At what biaxial strain in the (100) plane does the static permittivity of SiO2 (I4_1/amd) reach 10.3, to within 0.2? This is answered with a series of PBEsol calculations in VASP. The permitted settings are fixed at 0, +1.5, +3 and +4.5 %, and no other values can be requested.

Starting at +1.5 % gives a value of 9.4.

Too low. A single run cannot indicate the direction of change, so we try +4.5 % next, which gives 12.1.

The last two runs, joined by a straight line, point to about +2.5 %. Running at the nearest available setting, +3 %, gives 10.3.

The run at +3 % gives 10.3, which is close enough to 10.3. In total, three runs were needed.